### The hunt for a set maximum gap near the Fermi level among point defects in crystals that contain chlorine

Which of 12 point defects in crystals that contain chlorine has a maximum gap near the Fermi level of 2.90 eV, within 0.20 eV? Calculations with PBE in Quantum ESPRESSO, one candidate at a time, can find out.

Earlier calculations already give the distance to the site's neighbours of each candidate, as the table shows.

<table>
<tr><th>candidate</th><th>crystal structure</th><th>defect</th><th>mean distance to neighbours (Å)</th></tr>
<tr><td>Na4Br3Cl</td><td>Pm-3m</td><td>8.33% Te</td><td>3.12</td></tr>
<tr><td>TlCl</td><td>rock salt</td><td>Te-doped, cell of 32 atoms</td><td>3.32</td></tr>
<tr><td>Ca2NCl</td><td>P-3m1</td><td>O-doped, cell of 36 atoms</td><td>2.47</td></tr>
<tr><td>BaClF</td><td>P4/nmm</td><td>S-doped, cell of 24 atoms</td><td>3.32</td></tr>
<tr><td>Tl3Br2Cl</td><td>P-6m2</td><td>Zn-doped, −2.4% biaxial strain in the (0001) plane, cell of 24 atoms</td><td>2.98</td></tr>
<tr><td>LuBi2ClO4</td><td>P4/mmm</td><td>25% Ti</td><td>1.95</td></tr>
<tr><td>Cs2InAgCl6</td><td>Fm-3m</td><td>8.33% Se</td><td>2.65</td></tr>
<tr><td>CsK3Cl4</td><td>C2/m</td><td>Rb-doped, cell of 32 atoms</td><td>3.32</td></tr>
<tr><td>CsCl</td><td>CsCl type</td><td>12.5% Ba</td><td>3.47</td></tr>
<tr><td>AgCl</td><td>rock salt</td><td>Br-doped, cell of 32 atoms</td><td>2.86</td></tr>
<tr><td>Na4BrCl3</td><td>Immm</td><td>25% Mg, −0.75% biaxial strain in the (100) plane</td><td>2.93</td></tr>
<tr><td>PbClF</td><td>P4/nmm</td><td>12.5% In, −1.5% biaxial strain in the (001) plane</td><td>2.35</td></tr>
</table>

A useful pattern holds for point defects in crystals that contain chlorine in earlier results: a larger distance to the site's neighbours mostly comes with a larger maximum gap near the Fermi level.

1. First up is LuBi2ClO4 with 25% Ti, with a result of 1.63 eV.
2. Since the value is below the target, O-doped Ca2NCl follows, its distance to the site's neighbours of 2.47 Å being larger. It returns 2.12 eV.
3. Below the target, then. Next in line is Br-doped AgCl, chosen for its larger distance to the site's neighbours of 2.86 Å, and it gives 0.87 eV.
4. Against expectation, Br-doped AgCl lands further from the target. Clearly distance to the site's neighbours alone does not decide the outcome, and the search continues. To bring the value up, a crystal with a larger distance to the site's neighbours is chosen: CsCl with 12.5% Ba, at 3.47 Å. It gives 4.92 eV.
5. Going by a straight line through the last two results, the target should sit at a distance to the site's neighbours of about 3.17 Å. Next comes Na4Br3Cl with 8.33% Te (3.12 Å), giving 2.77 eV.

This is the crystal the search was looking for, found after five runs.